Among 15 crystals that contain nickel, we look for one with a mean nearest-neighbour distance of 2.13 Å, within 0.03 Å, calculating each candidate separately with PBE in GPAW.

For every candidate, the mean atomic mass is known in advance and given below.

| candidate | structure | mean atomic mass (u) |
|---|---|---|
| MnNi | P4/mmm | 57 |
| NiSe | rock salt | 69 |
| MnCd2NiS4 | P3m1 | 58 |
| NiPtSi2 | Pmc2_1 | 77 |
| MnNiSb | half-Heusler | 78 |
| Ga4Ni | I4/mmm | 68 |
| Co2NiPdO4 | P2/m | 43 |
| MnNiPI | P3m1 | 68 |
| YFeNi4O8 | F-43m | 36 |
| Fe2NiPt | Pmmm | 91 |
| Mg2Ni | P6_222 | 36 |
| CoNiB2 | P4/mmm | 35 |
| V2Ni | antifluorite | 54 |
| NiCuIr | P3m1 | 105 |
| NiCu2Pt | Cmmm | 95 |

Earlier results indicate that, for crystals that contain nickel, the mean nearest-neighbour distance is mostly larger where the mean atomic mass is higher. The choice of candidates follows this pattern.

We start with Fe2NiPt, which gives 2.53 Å. Since the value is too high, we turn to V2Ni, with a lower mean atomic mass of 54 u. The result is 2.42 Å. This is too high, so a crystal with a lower mean atomic mass is tried next: CoNiB2, whose mean atomic mass is 35 u. It gives 2.15 Å. The result is close enough to 2.13 Å, so this crystal is the one the search was looking for.